**Finding the pressure that gives LaHO (Fddd) a target minimum direct gap**

The search looks for the pressure that brings the minimum direct gap of LaHO (Fddd) to 2.365 eV within 0.010 eV, using PBE calculations in Quantum ESPRESSO 7.5. Each run must use one of the following settings: 0, 3, 6, 9 and 12 GPa.

The first run, at 6 GPa, gives 2.240 eV. The value is too low. With only one run the direction is unknown, so the next run probes 0 GPa and gives 2.370 eV. That is close enough to 2.365 eV, and no further runs are made. By interpolation, the setting for exactly 2.365 eV is about 0.23 GPa.